The search looks among 11 crystals of three elements for one with a mean nearest-neighbour distance of 2.14 Å, to within 0.03 Å. Candidates are calculated one after the other with r2SCAN in the unnamed plane-wave code. The candidates and their known mean atomic mass are as follows:

| candidate | structure | mean atomic mass (u) |
|---|---|---|
| CuRuW2 | I4/mmm | 133.07 |
| AgPd2Sn | P-6m2 | 109.86 |
| Hf2CN | P4/mmm | 95.75 |
| Cd4H5F3 | P-43m | 42.64 |
| Pt2SnBi | P-6m2 | 179.46 |
| AlWC2 | P-6m2 | 58.71 |
| GaAlN2 | R3m | 31.18 |
| V2MoO8 | Cmm2 | 29.62 |
| MgSnO2 | P4_2mc | 43.75 |
| NiSiAs | half-Heusler | 53.90 |
| Pb2Se3S | R-3m | 113.90 |

In earlier results for crystals of three elements, mean atomic mass and mean nearest-neighbour distance have mostly risen together, a higher mean atomic mass going with a larger mean nearest-neighbour distance. This helps decide which candidate to try.

First, Pb2Se3S is calculated. Its mean nearest-neighbour distance is 2.77 Å. Since the value is too high, the search turns to a lower mean atomic mass, choosing V2MoO8 (29.62 u). It gives 1.72 Å. Joining the last two results with a straight line points to a mean atomic mass of roughly 63.33 u. Of those left, AlWC2, at 58.71 u, is nearest. It gives 2.02 Å. To bring the value up, a crystal with a higher mean atomic mass is chosen: Hf2CN, at 95.75 u. It gives 2.29 Å. The search ended without a match. Judging by the results so far and the rule that guided the search, the wanted crystal should have a mean atomic mass between 58.71 u and 95.75 u, but none of the untried candidates falls in that range. The closest result was that of AlWC2, at 2.02 Å.